# Matching a target Debye temperature among crystals of space group P-4m2 that contain germanium

Among 10 crystals of space group P-4m2 that contain germanium, a crystal with a Debye temperature of 412.9 K, within 10.0 K, was sought. Candidates were calculated one after another with r2SCAN in VASP.

The volume per atom of each candidate was known from earlier calculations and is listed in the table below.

```
candidate   volume per atom (Å³)
Nb2Co2SiGe                14.887
SiGe2Pb                   26.011
Si3Ge                     20.742
GeSiC2                    11.102
Ge3C                      16.950
GeSnPb2                   35.248
SiGe3                     22.121
Ge3Sn                     25.821
SiGe2Sn                   24.829
Si7Ge                     20.404
```

Among crystals of space group P-4m2 that contain germanium, a larger volume per atom had mostly gone with a lower Debye temperature in earlier results, and the candidates were chosen accordingly.

1. The first candidate was GeSiC2, with a Debye temperature of 911.1 K.
2. A result that high called for a larger volume per atom. The next candidate, SiGe2Pb, with a volume per atom of 26.011 Å³, gave 269.6 K.
3. A linear estimate from the last two results placed the target near a volume per atom of 22.681 Å³. The closest remaining candidate was SiGe3, at 22.121 Å³, which gave 418.4 K.

With this result, the crystal that had been sought was found after three runs.